The question here is at which share of B replaced by C the density of states near the Fermi level of VWB2 (Amm2) reaches 0.417 states/eV per atom, within 0.007 states/eV per atom. It is answered with rMS-RPBEl calculations in VASP. Before these calculations, each structure was relaxed with r2SCAN. For this question the available runs cover 0, 25, 50, 75 and 100 % only.

A first calculation at 75 % returns 0.480 states/eV per atom. That is above the target, but one run alone does not reveal the direction to take. A second run at 100 % yields 0.548 states/eV per atom. By a linear estimate from the last two runs, the target should lie near 52 %. Using the closest available setting, 50 %, gives 0.474 states/eV per atom. A linear estimate from the last two results puts the target near 11 %, so the next run is at 0 %, the closest setting available, and gives 0.414 states/eV per atom. This result lies within the tolerance, and the search ends.